Target Debye temperature 252 K, tolerance 10 K, among 10 crystals of space group C2. Calculations one candidate at a time, PET-OMat-S+D3(BJ) in UPET 0.3.1.

The mean atomic mass is already known for each candidate:

| candidate | mean atomic mass (u) |
|---|---|
| Al3GaRu2 | 58.8 |
| Mg2Ge2Sb3As | 79.3 |
| Hf3Si3As8 | 87.1 |
| AlGa2In2P5 | 55.1 |
| Cd2Sn2AsP3 | 78.8 |
| Mg6TeS5 | 36.1 |
| TaNbN2 | 75.5 |
| ZnGa4CdSe8 | 77.7 |
| Cd2Ge2AsP3 | 67.2 |
| Mg3Zn2CdHg2Te8 | 108.6 |

Among crystals of space group C2, those with a higher mean atomic mass have mostly had a lower Debye temperature in earlier results. The choice follows this trend.

1. For Al3GaRu2, calculated first, the result is 508 K.
2. The result is too high. The next candidate is Hf3Si3As8, with a higher mean atomic mass of 87.1 u. It gives 251 K.

That matches the target within tolerance. The search ends with this crystal.